The minimum direct gap of Al2O3 (R-3) should come to 7.674 eV, within 0.060 eV. I search over the biaxial strain in the (0001) plane, with mBJ in VASP. The geometries come from an earlier PBE relaxation. Runs are possible at -4.5, -3, -1.5 and 0 % only.

At 0 % the result is 7.520 eV.

I started at one end of the available settings and the value was too low. Every remaining setting lies on one side. With −1.5 % the value is 7.800 eV. No setting meets the tolerance. The target lies between the results of −1.5 % and 0 %, but neither is close enough. The closer one is −1.5 %, with 7.800 eV. A straight line between the two results reaches 7.674 eV at about −0.8 %.